Among 10 crystals that contain mercury, I look for one with a maximum zone-centre phonon frequency without LO shift of 211 cm⁻¹, allowing 7 cm⁻¹ either way. Each candidate is calculated separately with vdW-DF-C09 in SIESTA 5.4.2.

I start from the mean nearest-neighbour distance of each candidate, known from earlier calculations:

```
candidate          mean nearest-neighbour distance (Å)
HgS (P6_3mc)                                      2.56
Cs2HgSe (Heusler)                                 3.60
SrHgBr3 (R3c)                                     2.98
SrHgCl3 (R3c)                                     2.85
GaHgSe2 (R-3m)                                    2.76
Cs2HgS (Heusler)                                  3.54
CdHgTeS (P3m1)                                    2.61
MgHgO2 (R-3m)                                     2.03
HgCl2 (R-3m)                                      2.69
HgSnS2 (P4/mmm)                                   2.80
```

I choose the next candidate using a trend from earlier results: in crystals that contain mercury, a larger mean nearest-neighbour distance mostly comes with a lower maximum zone-centre phonon frequency without LO shift.

I start with SrHgCl3, whose maximum zone-centre phonon frequency without LO shift comes out as 200 cm⁻¹.

That is too low, so I turn to a crystal with a smaller mean nearest-neighbour distance: HgSnS2, whose mean nearest-neighbour distance is 2.80 Å. It gives 211 cm⁻¹.

With this crystal I have found the one with 211 cm⁻¹, after two runs in all.